## Finding a crystal with a chosen formation energy among crystals that contain cadmium

The question is which of 12 crystals that contain cadmium has a formation energy of -0.6749 eV/atom, within 0.0400 eV/atom. The formation energy is calculated for one candidate at a time with MACE-MPA-0+D3(BJ) in MACE 0.3.16.

Earlier calculations provide the mean nearest-neighbour distance for all candidates. The table gives them.

<table>
<tr><th>candidate</th><th>mean nearest-neighbour distance (Å)</th></tr>
<tr><td>ZnCdO2 (P6_3mc)</td><td>2.035</td></tr>
<tr><td>Zn3CdO4 (R3m)</td><td>2.004</td></tr>
<tr><td>ZnCd4TeSe4 (R3m)</td><td>2.620</td></tr>
<tr><td>Cd2SeS (Cm)</td><td>2.576</td></tr>
<tr><td>Cd4HgSe5 (P6_3mc)</td><td>2.661</td></tr>
<tr><td>MgCd3O4 (Pm)</td><td>2.103</td></tr>
<tr><td>Sc2CdO4 (spinel)</td><td>2.131</td></tr>
<tr><td>In3TlCdAs4Se (R3m)</td><td>2.641</td></tr>
<tr><td>Zn3Cd2HgS6 (P3m1)</td><td>2.409</td></tr>
<tr><td>CsCdN3O6 (R3)</td><td>1.544</td></tr>
<tr><td>ZnCdBi4O12 (Pm)</td><td>2.129</td></tr>
<tr><td>CdHgS2 (Ima2)</td><td>2.549</td></tr>
</table>

The choice of candidate follows a rule for crystals that contain cadmium. In earlier results, a larger mean nearest-neighbour distance mostly came with a higher formation energy.

The first candidate is CsCdN3O6. Its formation energy comes out as -0.8972 eV/atom.

A result that is too low calls for a larger mean nearest-neighbour distance. The candidate Zn3CdO4 has 2.004 Å. It yields -1.4342 eV/atom.

The result for Zn3CdO4 moved away from the target. This runs against the rule of thumb. So the mean nearest-neighbour distance is not all that counts. The search goes on. A result that is too low calls for a larger mean nearest-neighbour distance. The candidate Zn3Cd2HgS6 has 2.409 Å. It yields -0.6621 eV/atom.

This crystal meets the target of -0.6749 eV/atom. The search ends here.